The question here is which share of In replaced by Al brings the volume per atom of GaInAs2 (R3m) to 24.452 Å³, within 0.100 Å³. We answer it with PBEsol calculations in the unnamed code. Results can be obtained for 0, 33.3, 66.7 and 100 % and nothing in between.

A first calculation at 66.7 % yields 23.565 Å³. The value is below the target, and it is not yet clear which way the setting should change. At 33.3 % the result is 24.442 Å³. This is close enough to the target of 24.452 Å³, and the search stops.